At which biaxial strain in the (001) plane does LaAlO3 (cubic perovskite) have a density of 6.555 g/cm³, to within 0.006 g/cm³? Calculations with PBEsol in Quantum ESPRESSO are used to answer this. Runs are possible only at the following settings: -0.5, 0, +0.5 and +1 %.

The first run, at 0 %, gives 6.643 g/cm³. So far the result is too high. It is known that stretching a crystal usually lowers its density. Following this, the search moves to +1 % and obtains 6.558 g/cm³. Here the result falls within the tolerance around the target 6.555 g/cm³, and the search ends.